Using r2SCAN in GPAW 26.7.0, we calculate the band gap of 12 crystals of space group Cm one at a time until one reaches 1.598 eV, within 0.070 eV.

For reference, the table lists the formation energy of each candidate, taken from earlier calculations.

| candidate | formation energy (eV/atom) |
|---|---|
| MgZnCd3Te5 | −0.657 |
| Si3Ge2C7 | 0.584 |
| GeC7 | 0.699 |
| MgZnCd2Te4 | −0.677 |
| AlIn4As4P | −0.440 |
| Na4Mg4SbP3 | −0.553 |
| In6AsN5 | −0.011 |
| Ga2In2SbAs3 | −0.310 |
| Sr4IBr7 | −2.471 |
| Zn3CdHg2Se6 | −0.613 |
| Si3Ge4Sn3 | 0.093 |
| W3MoSi7Ge | −0.285 |

For crystals of space group Cm, earlier results indicate that the formation energy and the band gap mostly move in opposite directions, with a higher formation energy going with a smaller band gap. We let this guide the search.

Si3Ge2C7 is calculated first, and its band gap is 0.000 eV.

As this falls short, the next choice is Ga2In2SbAs3, whose formation energy of −0.310 eV/atom is lower, and its result is 0.000 eV.

That is too low, so the next candidate should have a lower formation energy: MgZnCd2Te4, with −0.677 eV/atom, which gives 1.624 eV.

This crystal satisfies the target of 1.598 eV, which ends the search.